A search among films that contain oxygen for a given surface energy

Among 10 films that contain oxygen, one with a surface energy of 2.219 J/m², within 0.080 J/m², is sought. Calculations with rigid-ion Morse in LAMMPS 22 Jul 2025 are run one candidate at a time.

For each candidate, earlier calculations provide the mean nearest-neighbour distance. These values are given in the table.

\begin{tabular}{lrrr}
\hline
candidate & crystal structure & film & mean nearest-neighbour distance (Å) \\
\hline
LiAlO2(11-20) & R-3m & 5.7 Å & 1.832 \\
SnSiO4(110) & I4\_1/amd & 4.6 Å & 1.702 \\
BaGeO3(001) & P2\_12\_12\_1 & 19.3 Å & 1.892 \\
ZrSiO4(110) & I4\_1/amd & 9.4 Å & 1.692 \\
MgZnO2(11-20) & P3m1 & 8.2 Å & 1.942 \\
Ba2SnO4(001) & I4/mmm & 19.9 Å & 2.260 \\
MgTi2O5(001) & Cmcm & 5.1 Å & 1.817 \\
SiO2(0001) & P3\_221 & 5.4 Å & 1.512 \\
Ca4ZnO5(110) & I4/m & 10.6 Å & 2.237 \\
TiGeO4(001) & P2\_1/c & 9.8 Å & 1.852 \\
\hline
\end{tabular}

Earlier results for films that contain oxygen show a trend. Those with a larger mean nearest-neighbour distance mostly have a lower surface energy. We use this to guide the choice.

The search begins with SiO2(0001). Its surface energy is 2.652 J/m².

The value exceeds the target. ZrSiO4(110), whose mean nearest-neighbour distance is larger at 1.692 Å, is calculated next. It gives 2.271 J/m².

This crystal is the one we looked for. The search ends here.